For GeSn (zinc blende), we search for the thickness of a hydrogen-capped film with (110) faces that yields a minimum direct gap of 1.191 eV within 0.060 eV, running PBEsol calculations in VASP. We restrict the runs to 4.3, 6.5, 8.6 and 10.8 Å, and no intermediate settings are computed.

The first run, at 10.8 Å, gives 0.515 eV. With the first run at the edge of the range and its value too low, every remaining candidate lies on one side. The search turns to 8.6 Å and obtains 0.767 eV. Still short of the target after a step in the right direction, the search proceeds to 6.5 Å and finds 1.175 eV. This is within the tolerance of the target value, so the search ends.